Calculations with PET-OMat-S in UPET are used to determine the pressure at which the volume per atom of GaAuTe2 (R-3m) equals 23.99 Å³, within 0.10 Å³. Only a limited set of settings is available for the calculations, namely 0, 1, 2 and 4 GPa.

A first run is made at 1 GPa, and a value of 24.64 Å³ is obtained. It is known that pressure lowers the volume per atom. With the current value too high, the setting is therefore moved to 4 GPa, and 23.64 Å³ is obtained. Drawing a straight line through the two most recent results places the target at about 3.0 GPa. The calculation is carried out at 2 GPa, the setting closest to this, giving 24.26 Å³. The search is ended without success. Although 23.99 Å³ is bracketed by the results for 2 GPa and 4 GPa, both lie outside the tolerance. The best available setting is 2 GPa, with 24.26 Å³, while interpolation suggests that the target would be reached at about 2.9 GPa.